Finding the biaxial strain in the (0001) plane that gives Si3Ge3N8 (P-6) a target band gap

Using the unnamed code with HSE06, we search for the biaxial strain in the (0001) plane at which Si3Ge3N8 (P-6) has a band gap of 4.33 eV, to within 0.07 eV. Structural relaxation was done in a separate step with PBEsol, ahead of these calculations. Runs can be done at -1.2, 0, +1.2 and +2.4 %, but not at any setting in between or beyond.

The search begins at 0 %, with a result of 4.76 eV. That is too high, and one run does not show which way to go, so a second run is made at +2.4 %. It gives 4.15 eV. Drawing a straight line through the last two points puts the target near +1.7 %, so we run at +1.2 %, the closest setting available, and get 4.49 eV. The target of 4.33 eV sits between the results of two neighbouring settings, +1.2 % and +2.4 %, but neither result is close enough. +1.2 % is the nearer of the two, with 4.49 eV. Joining the two results with a straight line gives an estimate of about +1.8 %.